For Al7Pt3 (Im-3m), the aim is a density of 7.67 g/cm³, within 0.01 g/cm³, by adjusting the biaxial strain in the (110) plane. Each run is calculated with PET-MAD-S 1.6 in UPET. Runs could be performed at -3, -2, -1 and 0 % and at no other settings.

Starting at 0 %, the result is 7.59 g/cm³.

Since stretching a crystal usually lowers its density and the present value is too low, -1 % is the natural next setting. It yields 7.67 g/cm³.

This is close enough to the target, and two runs suffice.